For HfSnO4 (Cmmm), we look for the strain along [010] under uniaxial stress at which the volume per atom equals 12.489 Å³ within 0.020 Å³. Each run uses PBEsol in VASP 6.6.1. The calculations cover only the settings -2, -1, 0, +1 and +2 %.

At +1 %, the starting point, the calculation yields 12.403 Å³. So far the value is too low. Given that stretching a crystal usually gives it more volume, the search turns to +2 %, where the calculation yields 12.501 Å³. This meets the target 12.489 Å³ within the tolerance and ends the search after two runs.